## Finding the pressure that gives Si4SnC5 (R3m) a target volume per atom

At what pressure does the volume per atom of Si4SnC5 (R3m) come to 11.43 Å³, within 0.03 Å³? To find out, we ran PBE calculations in the unnamed plane-wave code at several settings. Only the settings 0, 3, 6, 9 and 12 GPa are available for runs, so the search is limited to these.

Starting from 6 GPa, the result is 11.26 Å³.

Our current value is too low. Physics points the way here: pressure lowers the volume per atom. Following that, we moved to 3 GPa and obtained 11.43 Å³. The result is within the tolerance, which completes the search after two runs.